Screening crystals that contain scandium by effective electron mass

The task is to find which of 11 crystals that contain scandium has an effective electron mass of 1.317 mₑ, within 0.070 mₑ. The effective electron mass is calculated for one candidate at a time, with LDA in the unnamed code.

Earlier calculations supply the band gap. The table gives it for every candidate.

```
candidate   structure  band gap (eV)
LuScAl2O6       I-42m           3.00
ScGaO3       P6_3/mmc           3.02
ScNbSiGeO8      I-4m2           3.23
YScV2O8           I-4           2.47
YSc2Al2N5        Imm2           0.36
LaScO3           C2/m           3.09
ScInO3            R-3           3.39
Sc2AlInN4        Pmmm           0.72
La2YScO6           Cm           3.45
ScAlO3            R-3           4.50
ScAlGa2O6          R3           3.98
```

The candidates are crystals that contain scandium. For such crystals that contain scandium, earlier results link a larger band gap with a larger effective electron mass in most cases. The choice relies on this link.

The first candidate is ScGaO3. Its effective electron mass comes out at 0.392 mₑ. The result is too low. Next comes ScAlO3, with a larger band gap of 4.50 eV. Its value is 2.497 mₑ. The last two results suggest, on a straight line, a band gap of about 3.67 eV. The nearest candidate still open is La2YScO6 (3.45 eV). Its result is 1.578 mₑ. Linear estimate: the target lies at a band gap of about 3.15 eV. Among those left, LaScO3 is closest, with 3.09 eV. It gives 1.340 mₑ. This is the crystal sought. The search is complete.